We determine the thickness of a film with (11-20) faces at which Zn2TeSe (P3m1) attains a minimum direct gap of 2.7 eV to within 0.1 eV, using PBEsol in VASP. Runs can be carried out only at 4.1, 6.2, 8.3 and 10.3 Å, with no intermediate settings.

At 8.3 Å, the initial calculation yields 1.9 eV. This is too low, and one run does not show which direction raises it. A second run at 4.1 Å gives 2.7 eV. With 2.7 eV at 4.1 Å, the target is reached. In total, two runs were needed.